This section determines, by calculation with PBEsol in VASP, the strain along [010] under uniaxial stress that gives GaIn2Te2Se (Immm) a mean nearest-neighbour distance of 2.899 Å to within 0.001 Å. At settings other than -3, -1.5, 0, +1.5 and +3 %, no runs could be done.

The calculation at 0 % serves as a starting point and gives 2.892 Å. Being too low, the result calls for a change of setting whose direction is not yet known. The run at -1.5 % gives 2.898 Å. The result therefore agrees with the target of 2.899 Å within the tolerance, and no further run is needed.